For Cs2SnCl6 (Fm-3m), which share of Cl replaced by Br gives a Debye temperature of 125.3 K within 1.0 K? Calculations with PBEsol in VASP 6.6.1 answer this. Runs are possible at 0, 33.3, 66.7, 83.3 and 100 % only.

Run 1 at 33.3 % gives 130.9 K. Above target. We try 66.7 % to learn which way to move. It gives 124.7 K. This is within the tolerance. The search ends after two runs. An exact 125.3 K would fall near 63.5 %, interpolated between runs.